Finding a target effective electron mass among crystals of space group I-4

The task: among 10 crystals of space group I-4, find one with an effective electron mass of 0.62 mₑ, within 0.02 mₑ. Each candidate is calculated in turn with LDA in CP2K. Each candidate has a known band gap. These values come from earlier calculations and are listed below.

| candidate | band gap (eV) |
|---|---|
| ZnGa2Se4 | 1.4 |
| AlGaAg2S4 | 1.3 |
| Si5GeN8 | 3.7 |
| AlGaAg2Te4 | 0.7 |
| SiGe5N8 | 2.8 |
| Si9C | 0.7 |
| YGaCu2S4 | 1.4 |
| BSbO4 | 2.8 |
| ZnCuAgGeS4 | 0.4 |
| AlGaAg2Se4 | 0.6 |

A rule from earlier results applies to crystals of space group I-4. Those with a larger band gap mostly have a larger effective electron mass. So the band gap guides the choice.

First up: YGaCu2S4, with an effective electron mass of 0.27 mₑ. Below target, so the search turns to a larger band gap. Si5GeN8 has 3.7 eV and gives 0.61 mₑ. The result matches 0.62 mₑ within the tolerance. The search among the crystals stops here.